**Search among crystals of four elements for a target formation energy**

The aim of this search is a formation energy of -1.04 eV/atom within 0.10 eV/atom among 11 crystals of four elements. The formation energy of each candidate was calculated individually with MACE-MPA-0 in MACE.

Each candidate's mean nearest-neighbour distance was already available from earlier calculations. I list them here.

| candidate | structure | mean nearest-neighbour distance (Å) |
|---|---|---|
| Na3LiCu4O4 | Imm2 | 1.99 |
| LiHf2SbO6 | I-42m | 2.16 |
| Ba3Zr2SnO9 | P4/mmm | 2.28 |
| ZrNbGe2S8 | Immm | 2.41 |
| MgGe2TeO6 | Fm-3m | 2.10 |
| SiGeSn2O8 | P-1 | 1.87 |
| Ba3SrHf4O12 | Im-3m | 2.27 |
| Pt3Ir5WMo7 | Pm | 2.71 |
| Ti4CrAlN2 | P-6m2 | 2.25 |
| YGaIn2P4 | Pmm2 | 2.69 |
| Sn8Sb4Br3Cl | R-3m | 3.12 |

Among crystals of four elements, a larger mean nearest-neighbour distance has mostly gone with a higher formation energy in earlier results, and I chose candidates accordingly.

The first candidate is ZrNbGe2S8, whose formation energy comes out as -0.57 eV/atom.

Because this is too high, I picked Ti4CrAlN2 next, with a smaller mean nearest-neighbour distance (2.25 Å). The calculation yields -0.99 eV/atom.

That is within the tolerance of the target, and I stopped the search at this crystal.